PBE calculations in the unnamed plane-wave code, done one candidate at a time, are used to find which of 11 crystals of space group P4/nmm has a volume per atom within 0.50 Å³ of 23.70 Å³. The table gives the known mean atomic mass of every candidate.

```
candidate	mean atomic mass (u)
MgZnS	41
LiHgS	80
Sn3O2	78
RuH2Cl	35
PtSe2	118
RbBr	83
TiTe2	101
BaMgAsF	64
SrTaO2	75
Ni2F	45
GaN	42
```

We can use a trend from earlier results for crystals of space group P4/nmm: those with a higher mean atomic mass mostly show a larger volume per atom. GaN is the first candidate. Its result is 13.50 Å³. Since the result is below the target, the next candidate should have a higher mean atomic mass. We choose RbBr (83 u), which gives 36.80 Å³. We next take BaMgAsF, whose mean atomic mass of 64 u is closest to the linear estimate of 60 u from the last two results. It gives 23.63 Å³. With this result inside the tolerance, the search stops here, after three runs.